We looked for the pressure that brings the volume per atom of Li3Sb (Fm-3m) to 15.996 Å³, with a tolerance of 0.100 Å³, using PBEsol in GPAW. Only the settings 0, 3, 6 and 9 GPa were possible for the runs.

The first run, at 0 GPa, gives 17.234 Å³. Since pressure lowers the volume per atom and our value was too high, it made sense to try 3 GPa next. That run gave 15.981 Å³. That lies within the tolerance of the target, so no more runs are needed. An interpolation between the runs puts the exact value of 15.996 Å³ at about 2.96 GPa.